The question considered here is at which pressure the volume per atom of Zn4TeSe2S (Pmm2) reaches 22.885 Å³, to within 0.070 Å³. It is answered by calculations with PET-MAD-S 1.6 in UPET. Calculations can be performed only at the following settings: 0, 1, 2 and 4 GPa.

The search begins at 0 GPa, where the value obtained is 23.232 Å³. At this stage the result is too high. It is known that pressure lowers the volume per atom, and the search therefore moves to 2 GPa, where the value is 22.512 Å³.

According to a straight line through the last two points, the target lies at about 1.0 GPa. Of the available settings, 1 GPa is nearest. It yields 22.856 Å³. It agrees with the target of 22.885 Å³ within the tolerance, which concludes the search.

The runs described above are listed below in the order in which they were carried out.

| pressure (GPa) | volume per atom (Å³) |
|---|---|
| 0 | 23.232 |
| 2 | 22.512 |
| 1 | 22.856 |